Here the aim was a maximum atomic spin moment of 1.15 μB, within 0.10 μB, among 8 crystals that contain gallium. Each candidate was calculated in turn at the LDA level in SIESTA 5.4.2. The density of states near the Fermi level of each candidate, known from earlier calculations, is listed in the following table.

| candidate | structure | DOS within 0.2 eV of the Fermi level (states/eV per atom) |
|---|---|---|
| MnGaSe2I | P2/m | 0.417 |
| Mn6GaSnC2 | P4/mmm | 0.788 |
| MnGaSe2Br | P2/m | 0.311 |
| MnGaSe2Cl | P2/m | 0.294 |
| ScCrGa2 | P4/mmm | 0.762 |
| Mn3GaC | Pm-3m | 0.786 |
| Mn2GaNiN | P4/mmm | 0.588 |
| MnGa | P4/mmm | 0.489 |

For crystals that contain gallium, earlier results indicate that the maximum atomic spin moment is mostly smaller where the density of states near the Fermi level is higher. This served as a guide in the search.

1. The first candidate, MnGaSe2Br, gives a maximum atomic spin moment of 4.20 μB.
2. Being too high, the value calls for a higher density of states near the Fermi level. For Mn3GaC, with 0.786 states/eV per atom, the result is 1.20 μB.

Accordingly, this is the crystal being sought, found after two runs.